Adjusting the mean nearest-neighbour distance of ScGe2SbTe5 (P3m1) by varying the biaxial strain in the (0001) plane

Our question concerns ScGe2SbTe5 (P3m1): for which biaxial strain in the (0001) plane is its mean nearest-neighbour distance equal to 2.917 Å, within a tolerance of 0.002 Å? We answer it by calculation, using Quantum ESPRESSO 7.5 with rev-vdW-DF2. In the present case, a calculation can be run at -2, -1, 0, +1 and +2 % only.

Our starting point is 0 %, which gives 2.929 Å.

The value so far is too high. We know that stretching a crystal usually moves its atoms apart, so the next setting to try is −2 %. It gives 2.908 Å.

A linear estimate from the last two runs places the target near −1.1 %. The closest setting we can use is −1 %, and there the result is 2.918 Å.

The value agrees with the target of 2.917 Å within the tolerance, which concludes the search after three runs.